Among 8 crystals of space group C2/m, we look for one whose mean nearest-neighbour distance equals 2.2274 Å, within 0.0400 Å, calculating one candidate after another with PET-OMAD-S in UPET 0.3.1.

The table below lists the known mean atomic mass for every candidate.

| candidate | mean atomic mass (u) |
|---|---|
| NaTlSb2S4 | 74.9 |
| MgV2O6 | 24.7 |
| NaTlSb2Te4 | 122.7 |
| TiTaSi4 | 56.9 |
| HfO2 | 70.2 |
| Sc7InN8 | 33.8 |
| NaTlSb2Se4 | 98.3 |
| Be3Cu | 22.6 |

The search draws on earlier results for crystals of space group C2/m, which show that a higher mean atomic mass mostly comes with a larger mean nearest-neighbour distance. The search begins with NaTlSb2Se4. Its mean nearest-neighbour distance comes out at 2.8677 Å. To bring the result down toward the target, we choose a lower mean atomic mass: TiTaSi4 with 56.9 u, giving 2.4888 Å. From a straight line through the two latest points, the target lies at a mean atomic mass of about 28.3 u. Among the rest, MgV2O6 with 24.7 u is closest. It returns 1.7340 Å. A straight line through the last two results puts the target at a mean atomic mass of about 45.7 u. Of the remaining candidates, Sc7InN8 comes nearest (33.8 u) and gives 2.2090 Å. After four runs, Sc7InN8 reaches 2.2090 Å and so meets the target of 2.2274 Å.